Screening sheets that contain sulfur by effective hole mass

Goal: among 8 sheets that contain sulfur, find one whose effective hole mass is 0.200 mₑ within 0.010 mₑ. Method: rev-vdW-DF2 calculations in CP2K, one candidate after another. The crystal structures were relaxed beforehand with a different method, PBE+D3(BJ).

The following table gives the band gap of the candidates, taken from earlier calculations.

```
candidate,form,band gap (eV)
WSeS,single layer,1.795
Hf3Se2S4,single layer,0.868
ZrSeS,2 layers,0.498
ZrHf2Ti2S10,2 layers,0.534
ZrHf2Se4S2,2 layers,0.477
Hf2TiS6,single layer,0.585
W2MoSe3S3,2 layers,1.160
PtS2,2 layers,0.780
```

Among sheets that contain sulfur, a larger band gap mostly goes with a larger effective hole mass, as earlier results show. We use this to choose among the candidates. We start with Hf3Se2S4, which gives 0.220 mₑ. The value exceeds the target, so a crystal with a smaller band gap comes next. For Hf2TiS6, with 0.585 eV, the result is 0.224 mₑ. Against the expected tendency, Hf2TiS6 moved the result away from the target. The band gap alone does not determine the outcome. The search goes on. To lower the result, we choose a smaller band gap. The candidate ZrHf2Ti2S10 (0.534 eV) gives 0.219 mₑ. Too high. Following the rule of thumb, we pick ZrSeS, with a smaller band gap of 0.498 eV. The result is 0.204 mₑ. No further crystals need to be checked, because this result is within the tolerance. This crystal is the one that was looked for.